The task is to find the pressure at which the phonon-limited resistivity at 300 K of CuPd (CsCl type) reaches 4.28 μΩ cm, within 0.06 μΩ cm. PBEsol calculations in the unnamed plane-wave code provide the answer. We can run calculations only at 0, 5, 10 and 20 GPa.

A first calculation at 0 GPa returns 4.40 μΩ cm. The search opens at the extreme end of the range, and the result there is too high. That leaves settings on one side only. We run 10 GPa next and obtain 3.86 μΩ cm. The results at 0 GPa and 10 GPa fall on either side of the target, so we run 5 GPa in between and obtain 4.09 μΩ cm. The search ends without a match. Settings 0 GPa and 5 GPa are neighbours and bracket the target of 4.28 μΩ cm, yet both results fall outside the tolerance. Setting 0 GPa comes closest with 4.40 μΩ cm. Linear interpolation between the two places the target at about 1.9 GPa.